GFN1-xTB calculations in tblite 0.8.0 are used to find the biaxial strain in the (001) plane at which Al3GaAsP3 (Cm) has a density of 3.082 g/cm³, to within 0.005 g/cm³. Only the settings -1, 0, +1 and +2 % are open for runs.

At 0 % the calculation gives 3.049 g/cm³.

The last result is too low, and stretching a crystal usually lowers its density. The next run therefore uses -1 % and gives 3.084 g/cm³.

That is near enough to 3.082 g/cm³, so the search ends after two runs.

Exactly 3.082 g/cm³ corresponds to about -0.94 %, by interpolation.